## Finding the strain along [001] under uniaxial stress that gives Fe3Ni2 (C2/m) a target volume per atom

We determine the strain along [001] under uniaxial stress at which Fe3Ni2 (C2/m) has a volume per atom of 11.17 Å³. The tolerance is 0.01 Å³. Calculations use SevenNet-0 as implemented in SevenNet. Calculations are available only at -2.25, -1.5, -0.75 and 0 %.

Our first run uses 0 % and returns 11.35 Å³.

The result to date is too high. The next step follows from the fact that stretching a crystal usually gives it more volume. Setting -0.75 % gives 11.29 Å³.

The last two runs define a straight line. This line meets the target at about -2.25 %. We use -2.25 %, the nearest available setting, and obtain 11.16 Å³.

This is within the tolerance, so no further run is needed.